### Search of crystals of space group Pmmm for a given linear thermal expansion coefficient at 300 K

Among 11 crystals of space group Pmmm, one with a linear thermal expansion coefficient at 300 K of 4.47 ×10⁻⁶/K, within 0.10 ×10⁻⁶/K, is sought. Candidates are calculated one at a time with PBEsol in VASP. For each candidate, the formation energy from earlier calculations is as follows.

```
candidate  formation energy (eV/atom)
TiTaAl2                         −0.33
Si3SnO8                         −2.39
ZrTa3C4                         −0.75
TiTaCu2                          0.03
MgScB4                          −0.52
TiTaW2                          −0.02
TaW2Mo                          −0.11
TaNbW2                          −0.06
Si3GeO8                         −2.54
TiSi3O8                         −2.84
MgTiB4                          −0.57
```

Among crystals of space group Pmmm, those with a higher formation energy have mostly had a larger linear thermal expansion coefficient at 300 K in earlier results, and the choice of candidates follows this. ZrTa3C4 comes first and gives 5.47 ×10⁻⁶/K. This is too high, so a crystal with a lower formation energy comes next: Si3SnO8, with −2.39 eV/atom. It gives 4.87 ×10⁻⁶/K. Too high. Next is Si3GeO8, whose formation energy is lower at −2.54 eV/atom, giving 4.48 ×10⁻⁶/K. With the result inside the tolerance of the target, this crystal is the one sought. The search took three runs.